**Minimum direct gap among crystals of space group P3m1 that contain sulfur**

Search among 15 crystals of space group P3m1 that contain sulfur for a minimum direct gap of 3.177 eV, within 0.090 eV. Each minimum direct gap is calculated separately, with GLLB-SC in GPAW. The crystal structures were relaxed beforehand with a different method, PBEsol. The mean atomic mass is known for all of them. It is listed below.

\begin{tabular}{lr}
\hline
candidate & mean atomic mass (u) \\
\hline
ZnCdHgS3 & 79 \\
Mg4TeSeS2 & 46 \\
Cd2HgSeS2 & 95 \\
Zn2Pb2SeS3 & 90 \\
Pb6Te3Se2S & 151 \\
Cd6SeS5 & 76 \\
ZnHgPbS3 & 95 \\
Zn3Se2S & 64 \\
Zn2CdSe2S & 72 \\
MgZn5Te2S4 & 61 \\
Zn2CdS3 & 57 \\
Zn2Cd4SeS5 & 68 \\
Mg3Zn5SeS7 & 44 \\
ScCuS2 & 43 \\
MgZnHg2S4 & 77 \\
\hline
\end{tabular}

Among crystals of space group P3m1 that contain sulfur, earlier results link the two properties. When the mean atomic mass is higher, the minimum direct gap is mostly smaller. The choice follows this.

1. The search begins with Zn2CdS3, whose minimum direct gap is 2.853 eV.
2. The value falls short. The choice moves to a lower mean atomic mass: Mg4TeSeS2, at 46 u. It gives 3.221 eV.

The result is within the tolerance. The search ends with this crystal.